We seek the biaxial strain in the (0001) plane for which the calculated in-plane stress of InAgAsCl (P3m1) equals 0.88 GPa within 0.20 GPa. All runs use PET-MAD-S 1.6 in UPET. The setting can take only the values -2, -1, +1 and +2 %, and each run uses one of these.

A first calculation at -1 % gives -0.78 GPa.
The value so far is too low. Since more stretching needs more tensile stress, the next setting is +1 %, which gives 0.75 GPa.
This is within the tolerance, so the search ends.